We look for the biaxial strain in the (100) plane at which NbAs (I4_1md) has a mean nearest-neighbour distance of 2.6456 Å, within 0.0020 Å, using r2SCAN in the unnamed code. Only the settings -2.4, -1.2, 0, +1.2 and +2.4 % are available for runs.

Starting at 0 %, we get 2.6252 Å.

Our value is too low. It is known that stretching a crystal usually moves its atoms apart. Following that, we try +1.2 % and obtain 2.6349 Å.

A straight line through the two latest results hits the target at about +2.5 %. The closest setting is +2.4 %, with a result of 2.6449 Å.

That is close enough to the target of 2.6456 Å, and the search stops.